Adjusting strain along [111] under uniaxial stress to reach a target uniaxial stress in CdAg (CsCl type)

At which strain along [111] under uniaxial stress does CdAg (CsCl type) have a uniaxial stress of 2.902 GPa, to within 0.300 GPa? Calculations with PET-OMAD-S in UPET 0.3.1 are used to answer this. We can run the calculations at -2.4, -1.2, +1.2 and +2.4 %, and at no other settings.

Starting at -2.4 %, the calculation gives -3.810 GPa. Our value at this stage is too low, and more stretching needs more tensile stress. The next setting is therefore -1.2 %, with a result of -1.742 GPa. Following a linear estimate from the last two results, the target lies near +1.5 %, so the next run is at +1.2 %. It gives 1.470 GPa. A straight line through the last two runs reaches the target at about +2.3 %. The nearest available setting is +2.4 %, which gives 2.706 GPa. Here the result falls within the tolerance around the target 2.902 GPa, and the search ends.